# Search over biaxial strain in the (0001) plane for a set density of LaLuO3 (P3m1)

Goal for LaLuO3 (P3m1): find the biaxial strain in the (0001) plane that gives a density of 8.22 g/cm³, to within 0.01 g/cm³. Runs are done in MACE at the MACE-MPA-0 level. We can set up runs at 0, +0.5, +1 and +1.5 % and at no other setting.

Beginning with 0 %, the value comes out at 8.25 g/cm³. Stretching a crystal usually lowers its density. With the value too high, that points to +0.5 % as the next setting. Result: 8.22 g/cm³. Close enough to 8.22 g/cm³. Stopped after two runs.